The thickness of a film with (111) faces at which Cu2O (Pn-3m) reaches a target band gap

We look for the thickness of a film with (111) faces that brings the band gap of Cu2O (Pn-3m) to 0.777 eV within 0.020 eV, calculating with r2SCAN in the unnamed plane-wave code. The possible settings for a run are limited to 4.9, 7.3, 9.8 and 12.2 Å, so the answer has to be found among these values.

The first run, at 4.9 Å, gives 0.975 eV. The value obtained at the extreme setting used first is too high. This leaves only the settings on one side to be examined, beginning with 9.8 Å, for which the calculation gives 0.717 eV. The target lies between the results at 4.9 Å and 9.8 Å, so the next run is at 7.3 Å, between the two. It gives 0.764 eV. That is within the tolerance, and no further run is needed.

All runs of this procedure are summarised in the following table, in chronological order.

```
thickness (Å)  band gap (eV)
4.9                    0.975
9.8                    0.717
7.3                    0.764
```